Problem: find a crystal among 9 crystals that contain zirconium with a density of 5.00 g/cm³, within 0.09 g/cm³. Method: calculate the density with CHGNet 0.3.0 in the chgnet package, candidate by candidate.

The mean atomic mass of every candidate is already known and is listed below.

```
candidate   structure  mean atomic mass (u)
ZrSiGe2O8          Pm                  32.7
ZrTiO4           Pmma                  33.8
ZrWSiN            R3m                  79.3
Zr2HfSiO8        Pmm2                  43.1
BaSrZrTiO6      F-43m                  46.0
ZrSiO4       I4_1/amd                  30.6
ZrTiO4          I-4m2                  33.8
SrZrO3           P4mm                  45.4
SrZrAl2O6        Imm2                  32.9
```

The choice is guided by earlier results for crystals that contain zirconium, in which a higher mean atomic mass mostly comes with a higher density.

Our first choice is ZrSiO4, and its density is 4.48 g/cm³. Since the value is too low, we choose ZrTiO4 (I-4m2), whose mean atomic mass is higher, at 33.8 u. Its result is 4.23 g/cm³. For ZrTiO4 (I-4m2), the value went the wrong way, contrary to the rule of thumb. The mean atomic mass clearly does not decide everything, and we go on. To bring the value up, we pick a crystal whose mean atomic mass is higher: SrZrO3, at 45.4 u. The result is 5.05 g/cm³. This crystal meets the target of 5.00 g/cm³ within the tolerance, so it is the one we wanted.